### Dependence of the lattice parameter a of Co4PdPt3 (Pmmm) on pressure

The target is a lattice parameter a of 2.6252 Å for Co4PdPt3 (Pmmm), within 0.0030 Å. The corresponding pressure is located by a sequence of PET-OMat-S calculations in UPET. Calculations can be carried out only at 0, 4, 8, 12 and 16 GPa.

The search begins at 0 GPa, where the value is 2.6861 Å.
The current value is too high. It is known that pressure usually shortens the lattice parameters. The search therefore moves to 4 GPa, which yields 2.6473 Å.
A linear estimate from the last two runs gives about 6.3 GPa. Since 8 GPa is the nearest available setting, it is used next, yielding 2.6314 Å.
The change was in the right direction but insufficient, so the next run is made further on, at 16 GPa. It yields 2.6158 Å.
The straight line through the two most recent results meets the target at roughly 11.2 GPa. At 12 GPa, the nearest setting that can be used, the calculation gives 2.6232 Å.
Since this is within the tolerance, the search terminates here, having required five runs.